This page records a search among 12 crystals with the zinc-blende structure for an elastic constant C11 of 100.62 GPa (tolerance 3.00 GPa). Each candidate was calculated individually with PET-OMat-S+D3(BJ) as implemented in UPET.

The table below gives, for each candidate, the formation energy obtained in earlier calculations.

| candidate | formation energy (eV/atom) |
|---|---|
| HgS | -0.194 |
| HgTe | -0.086 |
| GaAs | -0.290 |
| CdSe | -0.551 |
| ZnS | -0.875 |
| AlN | -1.535 |
| GaP | -0.405 |
| InSb | -0.030 |
| GaSb | -0.087 |
| ZnSe | -0.657 |
| InAs | -0.166 |
| CdS | -0.684 |

The selection is guided by earlier results for crystals with the zinc-blende structure: in these, a higher formation energy mostly goes with a lower elastic constant C11. For CdSe, the first candidate, the calculated elastic constant C11 is 60.53 GPa. As the result falls short of the target, the search moves to a lower formation energy. The next candidate, ZnS (-0.875 eV/atom), yields 102.55 GPa. Since the value is within the tolerance, this crystal is identified as the one sought, and no further candidates need to be examined.